## Target volume per atom for Pt2Si3 (P6_3/mmc): a search over the biaxial strain in the (0001) plane

The aim here is to find the biaxial strain in the (0001) plane that gives Pt2Si3 (P6_3/mmc) a volume per atom of 15.987 Å³ within 0.030 Å³. All calculations were done with revPBE in VASP 6.6.1. Only -2.25, -1.5, -0.75 and 0 % can be used as settings.

A first run at 0 % results in 16.399 Å³. I found the value to be too high. As stretching a crystal usually gives it more volume, the next setting to try was -1.5 %, and it gave 16.061 Å³. The last step went in the right direction but not far enough, so I continued to -2.25 %. It gives 15.902 Å³. Between the neighbouring settings -2.25 % and -1.5 % the result crosses the target of 15.987 Å³, but neither run falls within the tolerance. Of the two, -1.5 % is closer, at 16.061 Å³. Interpolating linearly, I estimate that the target would be reached at about -1.85 %.